# Finding the biaxial strain in the (0001) plane that gives Hf6O (P-31c) a target density

This section searches for the biaxial strain in the (0001) plane at which Hf6O (P-31c) has a density of 13.152 g/cm³, within 0.030 g/cm³. The runs use PET-OMat-S in UPET. At present, the runs are limited to -1, 0, +1 and +2 %.

Starting at +2 % gives a value of 12.810 g/cm³. It is known that stretching a crystal usually lowers its density. With the current value too low, the next setting is +1 %, and it gives 12.983 g/cm³. A straight line through the last two runs reaches the target at about 0.0 %. The nearest available setting is 0 %, which gives 13.165 g/cm³. With the target of 13.152 g/cm³ met within the tolerance, the search ends.